Finding the strain along [0001] under uniaxial stress that gives MgZnSe2 (R-3m) a chosen transverse strain

At which strain along [0001] under uniaxial stress does the transverse strain of MgZnSe2 (R-3m) reach 0.23 %, within 0.05 %? Calculations with PBE in Quantum ESPRESSO 7.5 answer this. The choice is limited to -2, -1, +1 and +2 %, since runs are possible only there.

Starting at +2 %, the value is −0.42 %. So far the result is too low, and a crystal that is stretched in one direction usually shrinks across it. The search therefore continues with −1 %, giving 0.26 %. The search therefore ends, since the result is within the tolerance.